**Volume per atom of Co2PdPt (P4mm) as a function of biaxial strain in the (110) plane, and where it meets the target**

At what biaxial strain in the (110) plane does the volume per atom of Co2PdPt (P4mm) come to 13.451 Å³, within 0.020 Å³? The runs below, done with SevenNet-l3i5 in SevenNet, answer this. Keep in mind that we can run it at -3.6, -2.4, -1.2 and 0 %, and at no other setting.

I started at 0 %, which gave 13.589 Å³.

The value so far is too high. Since stretching a crystal usually gives it more volume, the next setting belongs on the side that corrects this, so I tried -1.2 %, which gives 13.462 Å³.

That meets the target within the tolerance, so there was no need to go further. In all, the search used two runs.